The goal is the biaxial strain in the (010) plane that brings the in-plane stress of In2Ni3Bi2 (C2/m) to -0.980 GPa, with a tolerance of 0.200 GPa. The runs use MACE-MPA-0 in MACE. Our setup supports runs at -2.4, -1.2, +1.2 and +2.4 % only.

The search begins at +2.4 %, with a result of 1.494 GPa. The current result is too high, and more stretching needs more tensile stress. The next run therefore uses -1.2 % and yields -1.040 GPa. The target of -0.980 GPa is met within the tolerance, so no further run is needed. An interpolation between the runs places a value of exactly -0.980 GPa near -1.11 %.